Here we search for the biaxial strain in the (0001) plane at which the strain normal to the plane of LuYAl2O6 (R32) equals 0.5 % to within 0.1 %, using PET-MAD-S 1.6+D3(BJ) in UPET 0.3.1. We can only run the calculation at -2, -1, +1 and +2 %.

Our first run is at +2 % and gives -0.9 %.

With the value too low at this point, the physics helps: a crystal that is stretched in a plane usually gets thinner across it. Following that, the next setting is -1 %, which gave 0.5 %.

This is close enough to the target of 0.5 %, and the search ends after two runs.